## Finding a crystal with a chosen band gap among crystals that contain zirconium

This section searches 16 crystals that contain zirconium for one with a band gap of 2.721 eV. A deviation of 0.200 eV is allowed. Each candidate is calculated separately with revPBE in GPAW 26.7.0. A relaxation with PBEsol was done first. The calculations here use the resulting structures. The following table gives the mean atomic mass of each candidate, which is already known.

```
candidate	mean atomic mass (u)
Zr3Tl (Pm-3n)	119.5
Zr3SiO8 (P2/m)	35.8
PbZrO3 (P4mm)	69.3
ZrHfNb2O8 (Pm)	48.6
ZrHfC2 (R-3m)	73.4
PbZrO3 (Pnma)	69.3
Li8ZrO6 (R-3)	16.2
BaZrHfSnO6 (Fmm2)	62.2
ZrHfSiGeO8 (I-4)	41.5
ZrGe2O6 (C222)	36.9
Zr2TiTaSi4 (Pm)	65.5
ZrVSiGe (Pm)	60.7
Zr2HfO6 (I4/mmm)	50.8
Zr2AgPt (P4/mmm)	121.3
Sr3ZrHf2O9 (Cmmm)	57.0
ZrNbPb2O6 (Fm-3m)	69.5
```

Among crystals that contain zirconium, a higher mean atomic mass mostly goes with a smaller band gap. This is known from earlier results. It helps us choose the next candidate. For the first run, I chose Zr3Tl. Its calculated band gap is 0.000 eV. This is too low. The next choice is ZrHfC2, which has a lower mean atomic mass of 73.4 u. Its result is 0.000 eV. This result is too low. So the next candidate should have a lower mean atomic mass. I chose Zr3SiO8, with a mean atomic mass of 35.8 u. It gives 2.733 eV. The result lies within the tolerance. This crystal is the answer, found after three runs.